Which strain along [100] under uniaxial stress gives Ta2NbSbO10 (Pm) a density of 6.11 g/cm³? A deviation of up to 0.01 g/cm³ is accepted. The density is calculated with PBE in VASP. Runs are possible only at -1, 0, +1 and +2 %.

At 0 %, the result is 6.17 g/cm³.
The result is too high, and stretching a crystal usually lowers its density. So +2 % is the next setting. It yields 6.08 g/cm³.
A linear estimate from the last two points gives about +1.3 %. We run the closest available setting, +1 %, and get 6.13 g/cm³.
No available setting works. The results for +1 % and +2 % straddle the target of 6.11 g/cm³, yet neither is within the tolerance. We report +1 %, which gives 6.13 g/cm³. A linear estimate places the target at about +1.4 %.